At which pressure does CO2 (Pbcn) attain a band gap of 6.744 eV, within a tolerance of 0.010 eV? Calculations with PBEsol+D3(BJ) in Quantum ESPRESSO are used to answer this. The crystal structures used in these calculations had previously been relaxed with HSE06+D3. Runs can be carried out at 0, 1.5, 3, 4.5 and 6 GPa only.

The first run, at 0 GPa, gives 6.603 eV. With the first run placed at the limit of the range and its value below the target, the choice of direction is fixed. The workflow proceeds to 3 GPa, for which the result is 6.686 eV. Fitting a straight line to the two most recent runs gives an estimate of about 5.1 GPa. The nearest setting that can be used is 4.5 GPa, where the result is 6.738 eV. The result at 4.5 GPa, 6.738 eV, lies within the tolerance, and the search ends after three runs.

A complete record of the runs described above, in the order of execution, is given below.

```
pressure (GPa),band gap (eV)
0,6.603
3,6.686
4.5,6.738
```